This entry searches 10 crystals that contain tin for one whose maximum zone-centre phonon frequency without LO shift is 192.24 cm⁻¹ to within 7.00 cm⁻¹. Candidates are calculated one after another with PET-MAD-S 1.6, using UPET.

Earlier calculations give the mean nearest-neighbour distance of each candidate, as listed in the table below.

<table>
<tr><th>candidate</th><th>structure</th><th>mean nearest-neighbour distance (Å)</th></tr>
<tr><td>Zn5Sn</td><td>R32</td><td>2.62</td></tr>
<tr><td>Cd2Sn2Te3Se</td><td>C2/m</td><td>3.00</td></tr>
<tr><td>SrCdSn2</td><td>Amm2</td><td>3.11</td></tr>
<tr><td>Al3Pd4Sn</td><td>R3</td><td>2.60</td></tr>
<tr><td>InAg2Sn</td><td>P3m1</td><td>2.98</td></tr>
<tr><td>PdSnBr6</td><td>R-3</td><td>2.61</td></tr>
<tr><td>CuAgSn2</td><td>Pmm2</td><td>2.77</td></tr>
<tr><td>LiMgAuSn</td><td>F-43m</td><td>2.86</td></tr>
<tr><td>Pd4SiSn3</td><td>R3</td><td>2.57</td></tr>
<tr><td>Sn3N4</td><td>I-43d</td><td>2.06</td></tr>
</table>

Among crystals that contain tin, a larger mean nearest-neighbour distance has generally gone together with a lower maximum zone-centre phonon frequency without LO shift in earlier results, which helps to decide which candidate to try. The crystal Al3Pd4Sn comes first, and its maximum zone-centre phonon frequency without LO shift turns out to be 301.94 cm⁻¹. To bring the result down, a crystal with a larger mean nearest-neighbour distance is needed, and CuAgSn2, with a mean nearest-neighbour distance of 2.77 Å, gives 193.14 cm⁻¹. The value is close enough to the target of 192.24 cm⁻¹, so the search ends with this crystal.